Which of 11 crystals of space group P6_3/mmc has an elastic constant C13 of 10.26 GPa, within 1.00 GPa? The elastic constant C13 is calculated with r2SCAN in GPAW 26.7.0, one candidate at a time. Known volume per atom of the candidates, from earlier calculations:

```
candidate  volume per atom (Å³)
NaAuTe                   26.680
NaAuSe                   23.003
NaLiS                    17.700
Na3Sb                    29.145
KLiS                     22.736
NaCuAs                   20.287
Si                       20.219
Al                       15.993
CsLiS                    27.943
NaBeAs                   18.764
RbLiS                    25.191
```

Among crystals of space group P6_3/mmc, a larger volume per atom has mostly gone with a lower elastic constant C13 in earlier results. The choice of the next candidate relies on this, within crystals of space group P6_3/mmc only. First candidate: RbLiS, giving 14.19 GPa. The result exceeds the target. Next is NaAuTe, whose volume per atom is larger at 26.680 Å³, and it gives 11.24 GPa. This crystal is the one that was looked for. No further candidates are checked.